# Picking one of the films that contain aluminium by its surface energy

Using SevenNet-l3i5+D3(BJ) in SevenNet, the surface energy of 9 films that contain aluminium is calculated one at a time until one comes to 1.18 J/m², within 0.05 J/m². We already have the mean nearest-neighbour distance of each candidate from earlier calculations. I have listed them here:

```
candidate        crystal structure    film  mean nearest-neighbour distance (Å)
AlGa3As2P2(010)                 Cm   5.9 Å                                2.366
Ga3AlN4(010)                    Cm   6.4 Å                                1.870
GaAlAs2(11-20)                P3m1   8.0 Å                                2.435
AlInCdO4(11-20)                R3m   6.7 Å                                1.975
AlIn2AsP2(010)                  Cm  10.3 Å                                2.436
LiAlO2(001)               P4_12_12   6.3 Å                                1.753
AlN(110)               zinc blende   9.3 Å                                1.850
AlSb(110)              zinc blende  13.1 Å                                2.650
AlAgO2(010)                 Pna2_1  10.3 Å                                1.887
```

What helps here is that, for films that contain aluminium, earlier results show a larger mean nearest-neighbour distance mostly going with a lower surface energy. I picked candidates on that basis.

First came GaAlAs2(11-20). Its surface energy came out at 0.82 J/m². The result lies below the target. The next candidate was AlGa3As2P2(010), with a smaller mean nearest-neighbour distance of 2.366 Å, and it gave 1.00 J/m². That is too low, so the next candidate has a smaller mean nearest-neighbour distance: AlInCdO4(11-20), with 1.975 Å. It gave 1.06 J/m². Too low, so the search moved to a smaller mean nearest-neighbour distance. The next candidate, AlAgO2(010) with 1.887 Å, gave 1.61 J/m². To answer your question: we did not find a match. The rule guiding the search, together with what we have computed, puts the mean nearest-neighbour distance of the wanted crystal somewhere from 1.887 Å to 1.975 Å. None of the candidates we have not yet tried lies in that window. The nearest result was that of AlInCdO4(11-20), with 1.06 J/m².